Selection from crystals of space group P3m1 on the basis of maximum zone-centre phonon frequency without LO shift

Which of 13 crystals of space group P3m1 has a maximum zone-centre phonon frequency without LO shift of 933.79 cm⁻¹, within 20.00 cm⁻¹, was determined by calculating the maximum zone-centre phonon frequency without LO shift of the candidates one by one with PBEsol in GPAW. The table below summarizes the mean atomic mass of the candidates, which was known prior to the search.

| candidate | mean atomic mass (u) |
|---|---|
| MgCdNF | 42 |
| AlBP2 | 25 |
| HgCdSe2 | 118 |
| Ga2BiAs | 106 |
| LaCeO3 | 65 |
| Al3Sb2As | 67 |
| SiC | 20 |
| BaBeSe2 | 76 |
| Al2CuRh | 55 |
| TaMoN2 | 76 |
| Y2CdSe4 | 87 |
| Zn2HgTe2S | 103 |
| GaBSbAs | 69 |

For crystals of space group P3m1, earlier results indicate that the maximum zone-centre phonon frequency without LO shift is mostly lower when the mean atomic mass is higher. This relation was applied in selecting the candidates. The search was started with MgCdNF, giving 547.91 cm⁻¹. Since the value fell short of the target, SiC, with a lower mean atomic mass of 20 u, was calculated next, yielding 922.60 cm⁻¹. Agreement within the tolerance was thereby obtained, and the search among the crystals was ended after two runs.